Finding the pressure that gives NaAuC2N2 (R-3) a chosen volume per atom

The question is at which pressure the volume per atom of NaAuC2N2 (R-3) reaches 14.57 Å³. A tolerance of 0.20 Å³ is allowed. Calculations with PBEsol in VASP answer it. We can run the calculation at 0, 2.5, 5 and 7.5 GPa, and at no other setting.

We start at 0 GPa. The result is 16.98 Å³. The value so far is too high. We know that pressure lowers the volume per atom. The next setting is therefore 5 GPa. It gives 14.53 Å³. The target of 14.57 Å³ is met within the tolerance. The search stops here. Interpolated between runs, the exact target of 14.57 Å³ lies near 4.92 GPa.